### Search among crystals that contain magnesium for a given band gap

Among 15 crystals that contain magnesium, one with a band gap of 2.33 eV, within 0.20 eV, is sought. Each candidate gets its own r2SCAN calculation in the unnamed plane-wave code. Earlier calculations give the mean nearest-neighbour distance of every candidate:

| candidate | structure | mean nearest-neighbour distance (Å) |
|---|---|---|
| La2MgHfO6 | R-3 | 2.131 |
| Mg3Zn2CdSe3S3 | P31m | 2.424 |
| MgTaPt2 | P4/mmm | 2.786 |
| Mg2Cd2Te3S | Cm | 2.656 |
| Mg2CdHgTe4 | P3m1 | 2.818 |
| MgS | wurtzite | 2.450 |
| MgHg5S6 | Cm | 2.529 |
| MgTi2PbO6 | Pmm2 | 1.925 |
| Lu3MgO | Pm-3m | 2.536 |
| MgZnO2 | Cm | 1.966 |
| MgTa2SiO8 | P2 | 1.857 |
| Mg4TiSiO8 | F-43m | 1.831 |
| MgHf2ZnO6 | R3 | 2.033 |
| MgSc3O | Pm-3m | 2.425 |
| MgSnO2 | Imma | 2.043 |

For crystals that contain magnesium, earlier calculations found a smaller band gap mostly where the mean nearest-neighbour distance is larger. The next candidate is picked on that basis.

First candidate: MgSc3O, with a band gap of 0.00 eV. Since the value is too low, MgHf2ZnO6 is tried next for its smaller mean nearest-neighbour distance of 2.033 Å. It gives 5.15 eV. A linear estimate from the last two results points to a mean nearest-neighbour distance near 2.248 Å. The closest remaining candidate is La2MgHfO6, at 2.131 Å, which gives 4.85 eV. Since the value is too high, Mg3Zn2CdSe3S3 is tried next for its larger mean nearest-neighbour distance of 2.424 Å. It gives 2.37 eV. This is the crystal sought, and the search ends.